The target is a minimum optical phonon frequency of 160 cm⁻¹ ± 4 cm⁻¹ for ScInN2 (P4/mmm). The strain along [110] under uniaxial stress is varied and each setting is evaluated with r2SCAN in the unnamed plane-wave code. Calculations are available only at the following settings: 0, +1.2, +2.4 and +3.6 %.

Starting at +2.4 %, the calculation returns 128 cm⁻¹.

This is below the target. A second run at 0 % establishes the direction and gives 159 cm⁻¹.

This lies within the tolerance, and the search ends.